The minimum direct gap of Sc4InN5 (R-3m) is to be brought to 1.262 eV, within 0.001 eV. The required strain along [11-20] under uniaxial stress is found by runs with LDA, done in VASP 6.6.1. Calculations can be carried out at -1, -0.5, 0, +0.5 and +1 %, and at no other settings.

At -1 %, a first value of 1.167 eV is obtained.

Too low a value was returned by the first run. That run had been made at an extreme setting. For this reason the remaining candidates all lie on one side, and -0.5 % is taken next. The result is 1.213 eV.

By a linear estimate, about +0.03 % is needed. This is rounded to 0 %. There, 1.258 eV is obtained.

The last step went the right way, but not far enough. So +0.5 % is tried, further on. It gives 1.260 eV.

The last two runs are joined by a straight line. It meets the target at about +1.00 %. At +1 %, the nearest setting, 1.262 eV is found.

This is within the tolerance, and the search ends.